# Locating the pressure at which KCl (rock salt) attains a given elastic constant C12

Using VASP 6.6.1 with PBEsol, we determine the pressure at which the elastic constant C12 of KCl (rock salt) comes to 8.4 GPa, allowing a tolerance of 0.4 GPa. Runs are limited to 0, 2, 4 and 8 GPa, and no intermediate settings are available.

The initial calculation at 0 GPa yields 6.1 GPa.

At the extreme setting used first, the value was too low. Settings on one side are therefore the only ones left, and 4 GPa was tried next. It gave 10.5 GPa.

Drawing a straight line through the two most recent points gives about 2.1 GPa for the target. The closest setting we can use is 2 GPa, and it yields 8.4 GPa.

With this, the target of 8.4 GPa is met within the tolerance, and the search stops here.